## Target minimum direct gap of MgTe (wurtzite): search over strain along [11-20] under uniaxial stress

For MgTe (wurtzite), the strain along [11-20] under uniaxial stress is varied until the minimum direct gap is 3.66 eV within 0.01 eV. All runs use DD-PBE0 in the unnamed code. The crystal structures had been relaxed with r2SCAN before these calculations. The settings open to calculation are -3, -2, -1 and 0 %, and no others.

The search starts at 0 %, with a result of 3.68 eV. Run one, at the limit of the range, gave too high a value, which leaves the settings on one side. Of these, -1 % is next and yields 3.66 eV. The result is within the tolerance, and the search stops.